**Finding the biaxial strain in the (0001) plane that gives Pt3Se5S (R3) a target density**

This section determines the biaxial strain in the (0001) plane for which Pt3Se5S (R3) attains a density of 9.44 g/cm³, to within 0.01 g/cm³, using PBE+D3(BJ) calculations in VASP. It should be kept in mind that the runs are restricted to the settings -3, -1.5, 0, +1.5 and +3 %.

At +1.5 %, the first run gives a value of 9.54 g/cm³. Stretching a crystal usually lowers its density, as is known from physics. With the current value too high, this fixes the side on which the next setting lies, and +3 % was therefore run. Its result was 9.44 g/cm³. The value now agrees with the target of 9.44 g/cm³ within the tolerance, and the search is complete after two runs.